Tuning the minimum direct gap of CdS (wurtzite) by strain along [0001] under uniaxial stress

Problem: for CdS (wurtzite), which strain along [0001] under uniaxial stress brings the minimum direct gap to 1.58 eV within 0.01 eV? Each trial is an r2SCAN calculation in VASP. Runs are possible only at 0, +1, +2 and +3 %.

Start at 0 %: the result is 1.62 eV.

Since the first run sat at the end of the range and came out too high, the search can move in one direction only. Step: +2 %, giving 1.54 eV.

By a straight line through the last two runs, the target lies at about +1.0 %. Running +1 %, the closest available, yields 1.58 eV.

This is within the tolerance, and the search stops here, after three runs.

All runs described above appear in the table below, in the sequence in which they were carried out.

```
strain (%)  minimum direct gap (eV)
0                              1.62
2                              1.54
1                              1.58
```